Among 12 films that contain tantalum, we look for a density of states near the Fermi level of 1.00 states/eV per atom within 0.02 states/eV per atom. Candidates are run one after another with PBE in the unnamed code. For each candidate, the mean nearest-neighbour distance from earlier calculations is as follows.

| candidate | crystal structure | film | mean nearest-neighbour distance (Å) |
|---|---|---|---|
| Ta2NbGe6(001) | C222 | 13.6 Å | 2.62 |
| TaWN2(100) | Imm2 | 7.3 Å | 2.13 |
| Ta3Mo3N4(110) | P4mm | 6.5 Å | 2.09 |
| TaSi2SnC2(11-20) | P3m1 | 9.3 Å | 2.04 |
| TaNbW(10-10) | – | 8 Å, Nb at the surface | 2.69 |
| TaTeS(001) | F-43m | 5.3 Å | 2.54 |
| Ta2Mo3(010) | Fmmm | 4.6 Å | 2.61 |
| TaW2(10-10) | CdI2 type | 7.9 Å | 2.62 |
| TaW2Mo(001) | – | 9 Å, Ta at the surface | 2.70 |
| TaMoCN(11-20) | P3m1 | 5.9 Å | 2.07 |
| TaSi2(0001) | P6_222 | 13.2 Å | 2.59 |
| Ta3Mo2Si10(0001) | – | 11 Å, Mo at the surface | 2.54 |

Earlier results for films that contain tantalum show that those with a larger mean nearest-neighbour distance mostly have a higher density of states near the Fermi level. This guides the choice of candidates. First up is TaWN2(100): 0.43 states/eV per atom. With the result too low, we turn to TaNbW(10-10), which has a larger mean nearest-neighbour distance (2.69 Å). Result: 0.99 states/eV per atom. Here the search ends, since this is the crystal that was looked for.